We want the volume per atom of MnFe2Ni9 (Cmmm) to be 11.35 Å³, give or take 0.01 Å³. The setting we change is the strain along [010] under uniaxial stress. Each run is a MACE-MPA-0 calculation in MACE. The calculations can be done at 0, +0.8, +1.6 and +2.4 %. No other settings are available.

We start at 0 %. The result is 11.25 Å³.

The last value was too low. Since stretching a crystal usually gives it more volume, the right move is toward +0.8 %. The result there is 11.28 Å³.

Draw a straight line through the last two results. It hits the target near +2.67 %. We run at +2.4 %, the closest setting we have, and get 11.34 Å³.

That is within the tolerance, so the search stops here.